Tuning the mean nearest-neighbour distance of InN (zinc blende) by thickness of a film with (110) faces

At which thickness of a film with (110) faces does the mean nearest-neighbour distance of InN (zinc blende) reach 2.120 Å, within 0.002 Å? This was determined by MACE-MPA-0 calculations in MACE 0.3.16. The setting may take the values 5.4, 8.9, 12.5 and 16.1 Å and no others.

A first calculation at 12.5 Å gives a value of 2.156 Å. A second run at 8.9 Å is needed to find the direction, since the value so far is too high. It returns 2.146 Å. The last step went in the right direction but not far enough, so the next run is at 5.4 Å, which gives 2.120 Å. This result is close enough to the target, within the stated tolerance, and the search ends at this point.

The following table gives all runs described above, in the order in which they were made.

| thickness (Å) | mean nearest-neighbour distance (Å) |
|---|---|
| 12.5 | 2.156 |
| 8.9 | 2.146 |
| 5.4 | 2.120 |